To find which of 11 films with (010) faces reaches an ionisation energy of 7.050 eV within 0.090 eV, candidates are calculated in turn with PBEsol in Quantum ESPRESSO. The table below gives the band gap of each candidate, taken from earlier calculations.

```
candidate        crystal structure    film  band gap (eV)
CaPbF4(010)                 P2_1/m   3.8 Å           5.13
HfO2(010)                   Pca2_1   5.0 Å           3.58
YNbO4(010)                    P2/c  10.8 Å           3.17
BaH2(010)                     Pnma   8.2 Å           2.48
AlGa2N3(010)                  Imm2   9.5 Å           2.08
Al5SbAs2P2(010)               Imm2   4.0 Å           1.21
Mg2ZnHgSe4(010)                 Cm  10.5 Å           1.64
GaInN2(010)                     Cm   5.0 Å           0.64
Sr2ZnWO6(010)               P2_1/c  11.2 Å           2.28
Mg4CdO5(010)                  Immm   4.4 Å           2.21
MgZn2CdTe4(010)                 Cm  11.0 Å           1.72
```

Earlier results for films with (010) faces show that those with a larger band gap mostly have a higher ionisation energy. This trend guides the choice of the next candidate.

The search starts with Mg4CdO5(010). Its calculated ionisation energy is 5.159 eV. The value is below the target. The next candidate therefore has a larger band gap: CaPbF4(010), at 5.13 eV, gives 7.086 eV. This crystal is therefore the one that was looked for, and the search ends here.